Target: a density of 6.64 g/cm³ for Zn2Hg2TeSeS2 (Pm), tolerance 0.01 g/cm³. Variable: biaxial strain in the (001) plane. Calculations: Stillinger-Weber in LAMMPS. The accessible settings are limited to -1.5, -1, -0.5 and 0 %.

The first run, at 0 %, gives 6.58 g/cm³. The current value is too low. Since stretching a crystal usually lowers its density, the next run uses -0.5 %. It gives 6.61 g/cm³. A straight line through the last two runs reaches the target at about -1.00 %. The nearest available setting is -1 %, which gives 6.65 g/cm³. This satisfies the tolerance, so no further runs are needed. Total: three runs.